This section asks which biaxial strain in the (0001) plane gives SrMgSe2 (R-3m) a minimum direct gap of 2.271 eV, within 0.020 eV. Each run is a PBE calculation in GPAW 26.7.0. Runs are only possible at the following settings: -1.5, -0.75, 0, +0.75 and +1.5 %.

A first calculation at 0 % yields 2.180 eV. This is too low, and a single run does not show which way to go, so a second run follows at −1.5 %. It gives 2.346 eV. A linear estimate from the last two results puts the target near −0.82 %. We therefore run at −0.75 %, the closest available setting, and obtain 2.266 eV. Since this lies within the tolerance, no further runs are needed.